**Finding the thickness of a film with (110) faces that gives ZnCdTe2 (I-42d) the wanted ionisation energy**

Let's find, for ZnCdTe2 (I-42d), the thickness of a film with (110) faces at which the ionisation energy is 5.638 eV, allowing 0.010 eV either way. The calculations are done with HSE06@PBE in GPAW. Before any of these calculations, the crystal structures had been relaxed with PBEsol, which is another method. Our options for the calculation are 4.5, 6.7, 8.9 and 11.1 Å. Any answer has to be one of these.

At 8.9 Å, the first calculation comes out at 5.679 eV.

The result is too high. To find out which way to go, we need a second point, taken at 6.7 Å, and it comes out at 5.684 eV.

That step went the wrong way, so we go to the other side, 11.1 Å, and get 5.636 eV.

So we are within the tolerance of the target and can stop here.